Here we search for the strain along [100] under uniaxial stress that gives Ga2InP3 (I-4m2) a volume per atom of 22.289 Å³, within 0.020 Å³. Each run is a calculation with rev-vdW-DF2 in CP2K 2026.2. For this question, the runs are limited to -3.6, -2.4, -1.2 and 0 %. Other settings cannot be computed here.

Our first run is at -3.6 %. It gives 22.142 Å³.
The current result is too low. We can use what we know, namely that stretching a crystal usually gives it more volume, to pick -2.4 % as the next setting. It gives 22.291 Å³.
That is close enough to the target of 22.289 Å³, so the search stops here after two runs.